The task is to find, among 11 crystals of space group I-4, one with a longitudinal speed of sound within 0.1 km/s of 4.9 km/s. Each candidate requires a separate PBE calculation in CP2K.

The mean nearest-neighbour distance of each candidate is known from earlier calculations and is listed below.

```
candidate   mean nearest-neighbour distance (Å)
ZnAl2Se4                                 2.4400
AlAsO4                                   1.7188
SiGeO4                                   1.6601
ZnGaInTe4                                2.7154
ZnGa2Se4                                 2.4706
AlPO4                                    1.5706
GaPO4                                    1.6026
InPS4                                    2.1428
WMoPb2O8                                 1.9370
Li2AlInSe4                               2.4868
YNbGe2O8                                 1.8652
```

Earlier results for crystals of space group I-4 show that those with a larger mean nearest-neighbour distance mostly have a lower longitudinal speed of sound. This guides the choice of the next candidate.

The first candidate is InPS4, with a longitudinal speed of sound of 3.4 km/s. The result falls short of the target. The next candidate has a smaller mean nearest-neighbour distance: AlPO4 (1.5706 Å), giving 5.0 km/s. With this result the crystal matches the target of 4.9 km/s within the tolerance, and the search stops.